The search ran over 15 crystals of two elements, looking for a Debye temperature of 496.62 K within 30.00 K. Candidates were calculated one after another with SCAN in VASP.

Here is the mean nearest-neighbour distance for each candidate, as known from earlier calculations.

```
candidate           mean nearest-neighbour distance (Å)
CsF (rock salt)                                   2.995
CsI (rock salt)                                   3.878
AlSb (wurtzite)                                   2.670
MgAu3 (Cu3Au type)                                2.870
MgAg (CsCl type)                                  2.834
LiF (rock salt)                                   1.987
TaN (rock salt)                                   2.191
GaAu3 (Cu3Au type)                                2.868
HfN (rock salt)                                   2.247
RbF (rock salt)                                   2.806
SnTe (rock salt)                                  3.170
VC (rock salt)                                    2.072
GaAs (zinc blende)                                2.453
ZrRu (CsCl type)                                  2.820
SnSe (rock salt)                                  3.001
```

Among crystals of two elements, earlier results showed a larger mean nearest-neighbour distance mostly going with a lower Debye temperature, and that guided which candidate we picked. The first candidate was VC, and its Debye temperature came out as 1033.38 K. With the result above the target, we chose SnSe, which had a larger mean nearest-neighbour distance at 3.001 Å, and got 253.36 K. The linear estimate from the last two results gave a mean nearest-neighbour distance of about 2.711 Å for the target. Nearest among the rest was AlSb, at 2.670 Å, with a result of 295.42 K. With the result below the target, we chose HfN, which had a smaller mean nearest-neighbour distance at 2.247 Å, and got 509.02 K. That matched the target of 496.62 K, and the search ended after four runs.